The share of Ru replaced by Mo that gives RuGe (P2_13) a chosen volume per atom

The aim is to find the share of Ru replaced by Mo at which the volume per atom of RuGe (P2_13) reaches 14.85 Å³, within 0.05 Å³. Calculations with PBEsol in GPAW answer this. Runs were possible only at the settings 0, 25, 50, 75 and 100 %.

The first run, at 100 %, gives 15.10 Å³.

Since the first setting lies at one end of the range, a result that is too high leaves only one side open. The search moves to 75 %. This run gives 14.83 Å³.

The result is within the tolerance. No further runs are needed.

By interpolation, the setting for exactly 14.85 Å³ is about 76.9 %.